**Films with (11-20) faces screened by electron affinity**

Here the question is which of 16 films with (11-20) faces reaches an electron affinity of 3.87 eV, give or take 0.07 eV. The electron affinity is computed for one candidate at a time, with PBE in VASP.

For each candidate, the band gap is available from earlier calculations:

| candidate | crystal structure | film | band gap (eV) |
|---|---|---|---|
| GaAlN2(11-20) | R3m | 9.5 Å | 1.929 |
| BaMgC2O6(11-20) | R-3m | 7.6 Å | 3.798 |
| Mg3SeO2(11-20) | P-3m1 | 6.6 Å | 0.723 |
| MgCdTe2(11-20) | P3m1 | 9.3 Å | 1.992 |
| Mg2ZnCdO4(11-20) | R3m | 7.8 Å | 1.318 |
| NaYbS2(11-20) | R-3m | 5.9 Å | 1.831 |
| Al3SbAsP(11-20) | P3m1 | 8.2 Å | 0.919 |
| Ga3InSb4(11-20) | R3m | 11.2 Å | 0.445 |
| AlIn4As4P(11-20) | R3m | 8.6 Å | 1.034 |
| Ga3Sb2As(11-20) | P3m1 | 6.4 Å | 0.222 |
| ScAlN2(11-20) | – | 9 Å, Al at the surface | 0.970 |
| In2CS(11-20) | R3m | 7.7 Å | 0.551 |
| YbTlSeS(11-20) | R3m | 8.4 Å | 0.943 |
| SnPbTe2(11-20) | R-3m | 4.6 Å | 0.919 |
| AlGa3SbAs3(11-20) | P3m1 | 10.3 Å | 0.944 |
| ScAlInN3(11-20) | P3m1 | 7.9 Å | 0.325 |

We can use a trend from earlier results for films with (11-20) faces: those with a larger band gap mostly show a smaller electron affinity.

First, NaYbS2(11-20) is calculated, with a result of 2.77 eV.

The value is too low. Ga3Sb2As(11-20), whose band gap is smaller at 0.222 eV, comes next and gives 4.51 eV.

A linear estimate from the last two results places the target near a band gap of 0.814 eV. The nearest remaining candidate is Mg3SeO2(11-20) (0.723 eV), which yields 3.72 eV.

We next take In2CS(11-20), whose band gap of 0.551 eV is closest to the linear estimate of 0.628 eV from the last two results. It gives 4.37 eV.

The outcome of this search is negative. Based on the results in hand and on the rule that steered the choice of candidates, we expected the right crystal to have a band gap somewhere between 0.551 eV and 0.723 eV. The remaining candidates all lie outside that range, so no further run was set up. Of the crystals computed, Mg3SeO2(11-20) gave the nearest value, 3.72 eV.